The question here concerns GaP (zinc blende): for what biaxial strain in the (001) plane is its in-plane stress equal to 1.34 GPa, within 0.10 GPa? I address it with PBE, as implemented in VASP 6.6.1. The available data are limited to the settings -1, -0.5, +0.5 and +1 %.

A first calculation at -0.5 % yields -0.68 GPa.

The search has so far produced a value that is too low. As more stretching needs more tensile stress, the setting to try next is +1 %. Its result is 1.29 GPa.

At +1 % the result, 1.29 GPa, meets the target. The search is therefore complete after two runs.